This search fixes the pressure for which MgSnO2 (P4mm) reaches a density of 5.35 g/cm³, give or take 0.05 g/cm³. Calculations: LDA, SIESTA. We can run the calculations only at 0, 2, 4 and 8 GPa.

We begin with 0 GPa, which yields 4.42 g/cm³. The current value is too low. Because pressure raises the density, the search continues with 2 GPa and gets 4.74 g/cm³.

We fit a straight line to the last two runs, which hits the target near 5.8 GPa. The run at 4 GPa, closest to that, gives 4.96 g/cm³. A straight line through the last two runs reaches the target at about 7.5 GPa. The nearest available setting is 8 GPa, and it gives 5.32 g/cm³. The value is close enough to 5.35 g/cm³, so the search closes after four runs.